We want to know at which biaxial strain in the (100) plane the strain normal to the plane of CeCu2SiGe (I4mm) comes to -0.97 %, give or take 0.10 %. The calculations were done with PET-OMat-S in UPET 0.3.1. Keep in mind that we can run it at -1.6, -0.8, +0.8 and +1.6 %, and at no other setting.

The first setting tried was +0.8 %, and it gave -0.52 %. The value so far is too high. Since a crystal that is stretched in a plane usually gets thinner across it, the next setting belongs on the side that corrects this, so I tried +1.6 %, which gives -1.03 %. That meets the target within the tolerance, so there was no need to go further. In all, the search used two runs. Between the runs, an interpolation puts exactly -0.97 % at about +1.506 %.